Calculations with PET-OMat-S in UPET serve to find the pressure that brings the lattice parameter a of La2Ti3ZnO10 (I-4m2) to 3.830 Å, to within 0.001 Å. Calculations are available only at 0, 4, 8 and 12 GPa, so the answer must be chosen from these settings.

The search begins at 0 GPa with a value of 3.843 Å. The value so far is too high. Since pressure usually shortens the lattice parameters, the next run uses 4 GPa, which gives 3.830 Å. With this result inside the tolerance, the search stops.